Finding a target longitudinal speed of sound among crystals of three elements

Target longitudinal speed of sound: 11.913 km/s, within 0.200 km/s. Candidates: 13 crystals of three elements. Calculated one by one, PET-OMat-S, UPET 0.3.1. Below is the mean nearest-neighbour distance for every candidate, taken from earlier calculations.

```
candidate     structure  mean nearest-neighbour distance (Å)
TaGeC2             P3m1                                 2.04
Nb2Cr3Mo           R-3m                                 2.64
CdFe6Si            R-3m                                 2.40
Al2InN3          Cmc2_1                                 1.94
LuPdSb     half-Heusler                                 2.82
AlCo2Ni            C2/m                                 2.46
NaZnAs           P4/nmm                                 2.76
TaNbSi2          P4/mmm                                 2.58
AlCuO2             R-3m                                 1.89
NbGaC2           P6_3mc                                 2.05
B2PN               P3m1                                 1.70
CaCdO2            P-3m1                                 2.30
NiAuSn           I4/mmm                                 2.70
```

We pick using a trend seen before in crystals of three elements. Those with a larger mean nearest-neighbour distance mostly have a lower longitudinal speed of sound. The trend is not assumed beyond crystals of three elements.

Started with AlCuO2. Got 7.286 km/s.

This is below the target, so a crystal with a smaller mean nearest-neighbour distance is next: B2PN, with 1.70 Å. It gives 11.948 km/s.

So this crystal meets the target of 11.913 km/s. Search finished after two runs.